A target maximum zone-centre phonon frequency without LO shift among crystals that contain sulfur

The search covers 11 crystals that contain sulfur for a maximum zone-centre phonon frequency without LO shift of 858 cm⁻¹, within 10 cm⁻¹. Each candidate is run separately with SevenNet-l3i5 in SevenNet.

Earlier calculations already provide the mean nearest-neighbour distances of the candidates, shown here:

```
candidate  structure  mean nearest-neighbour distance (Å)
AlTlSeS          R3m                                 2.68
Al3S2            R32                                 2.40
TaCrS4          Cmmm                                 2.34
KHf2AlS5O       Amm2                                 2.31
PbS        rock salt                                 3.00
Sr2MgB2S6       C2/m                                 2.10
CdSn2S3        P-3m1                                 2.85
Hf3NbS8        P-4m2                                 2.53
HfGeS4        I4_1/a                                 2.36
HgPbS2          R-3m                                 2.86
Li2NbVS6          R3                                 2.31
```

For crystals that contain sulfur, earlier results suggest that the maximum zone-centre phonon frequency without LO shift is mostly lower where the mean nearest-neighbour distance is larger, so the choice follows the mean nearest-neighbour distance.

1. The first candidate, KHf2AlS5O, gives 604 cm⁻¹.
2. To go up, the next choice is Sr2MgB2S6, whose mean nearest-neighbour distance of 2.10 Å is smaller. It gives 865 cm⁻¹.

This crystal fits the target, so the search stops here.